For TaC (rock salt), the aim is a mean nearest-neighbour distance of 2.217 Å, within 0.002 Å, and the quantity to be varied is the pressure. The calculations were carried out at the PBE level in CP2K 2026.2. Calculations are, however, available only at 0, 5, 10 and 15 GPa, so the answer must be drawn from these settings alone.

Starting at 0 GPa, one obtains 2.228 Å. 5 GPa is the setting taken next. The reasoning is straightforward: the value is at present too high, and pressure usually brings the atoms closer together. At 5 GPa the calculation gives 2.217 Å. This agrees with the target of 2.217 Å to within the tolerance, and the search ends after two runs.